The task: find one of 13 crystals that contain indium whose longitudinal speed of sound is 8.1 km/s, within 0.1 km/s. We calculate candidates one by one with r2SCAN+D4 in the unnamed code.

For all candidates the mean atomic mass is known in advance. Here it is:

| candidate | mean atomic mass (u) |
|---|---|
| GaIn3As4 (P-43m) | 89.23 |
| Al2GaInS6 (R3) | 43.09 |
| InCuO2 (P6_3/mmc) | 52.59 |
| InAs (zinc blende) | 94.87 |
| AlIn3BiAs3 (Amm2) | 100.65 |
| Al2GaInO6 (R3) | 33.45 |
| GaIn3BiAs3 (Amm2) | 105.99 |
| Zn2AlGa2InO8 (C2/m) | 38.57 |
| Ga3InAs4 (P-43m) | 77.96 |
| GaInAs2 (P-4m2) | 83.60 |
| In3AsP2 (I-4m2) | 80.22 |
| InAgS2 (R-3m) | 71.70 |
| Na2In3AgS6 (C2/m) | 57.56 |

For crystals that contain indium, earlier results link the two properties: when the mean atomic mass is higher, the longitudinal speed of sound is mostly lower. We choose candidates with this in mind.

First we calculate GaIn3As4. We get 4.4 km/s. We need a higher value, so we move to a lower mean atomic mass. Al2GaInO6 has 33.45 u and gives 8.1 km/s. So this crystal is the one we want. The search ends.